Tuning the in-plane stress of Sr2PdO3 (Immm) by biaxial strain in the (100) plane

At which biaxial strain in the (100) plane does the in-plane stress of Sr2PdO3 (Immm) reach −2.344 GPa, within 0.400 GPa? We answer this with PBE calculations in CP2K 2026.2. Only the settings -1.5, -0.75, +0.75 and +1.5 % are available, so the search is limited to these values.

Run one is at −1.5 %. It gives −4.465 GPa.

Our value is too low, and more stretching needs more tensile stress. The search therefore moves to +0.75 %, where we get 1.995 GPa.

Following a straight line through the two latest results, the target should lie near −0.76 %. The run at −0.75 %, the nearest setting, gives −2.173 GPa.

The result matches the target within the tolerance, so we stop here.